Entropy at 298 K target across crystals of space group P2_13

Search across 11 crystals of space group P2_13. Target entropy at 298 K: 41.0 J/(K·mol of atoms) ± 0.6 J/(K·mol of atoms). Each candidate is run with PBEsol in VASP. For each candidate, mean nearest-neighbour distance is already known from earlier calculations:

```json
[
  {"candidate": "PdSi", "mean nearest-neighbour distance (Å)": 2.5570},
  {"candidate": "GaPd", "mean nearest-neighbour distance (Å)": 2.5323},
  {"candidate": "HfSO", "mean nearest-neighbour distance (Å)": 2.2243},
  {"candidate": "TiSO", "mean nearest-neighbour distance (Å)": 2.1102},
  {"candidate": "ZrSO", "mean nearest-neighbour distance (Å)": 2.2423},
  {"candidate": "ReSi", "mean nearest-neighbour distance (Å)": 2.3981},
  {"candidate": "IrAsSe", "mean nearest-neighbour distance (Å)": 2.4527},
  {"candidate": "AlRu", "mean nearest-neighbour distance (Å)": 2.4474},
  {"candidate": "PdSbS", "mean nearest-neighbour distance (Å)": 2.5112},
  {"candidate": "CoSi", "mean nearest-neighbour distance (Å)": 2.2975},
  {"candidate": "PdBiSe", "mean nearest-neighbour distance (Å)": 2.6414}
]
```

Guide for the selection: in earlier results for crystals of space group P2_13, mean nearest-neighbour distances and entropies at 298 K mostly rise together. First candidate: GaPd. Entropy at 298 K: 35.8 J/(K·mol of atoms). This lies below the target. A crystal with a larger mean nearest-neighbour distance is tried next: PdBiSe, at 2.6414 Å. The result is 41.4 J/(K·mol of atoms). The result is close enough to 41.0 J/(K·mol of atoms), so this crystal is the one. Search finished.